We look for the share of Ti replaced by Zr at which Ti2CuAu (P4mm) has a lattice parameter a of 3.2091 Å. A deviation of up to 0.0030 Å is accepted. Each run is a PBEsol calculation with VASP. Runs are only possible at 0, 6.25, 12.5 and 25 %.

We start at 25 %. The result is 3.2437 Å. The opening run used one end of the settings. Its value is above what we want. Only the settings on one side can help now. With 6.25 %, the result is 3.2074 Å. This value is close enough to the target of 3.2091 Å. The search took two runs. Interpolated between the runs, the setting for exactly 3.2091 Å is about 7.13 %.